This section looks for the biaxial strain in its plane that gives Ge2Bi3SbTe8 (single layer) a film height of 10.57 Å, within 0.04 Å. All runs use MACE-MPA-0 in MACE. Calculations are available only at -3, -1.5, 0, +1.5 and +3 %.

The search starts at -1.5 %. The result is 11.15 Å. The result is too high. A single run cannot show the direction. The next run is at 0 %, and it gives 10.96 Å.

The last two runs define a straight line. It meets the target at about +3.1 %. The next run is at +3 %, the nearest available setting, and gives 10.59 Å. The target of 10.57 Å is reached within the tolerance. The search ends after three runs.

The following table repeats the runs from the text. Their order matches the order in which they were made.

```
strain (%)	height (Å)
-1.5	11.15
0	10.96
3	10.59
```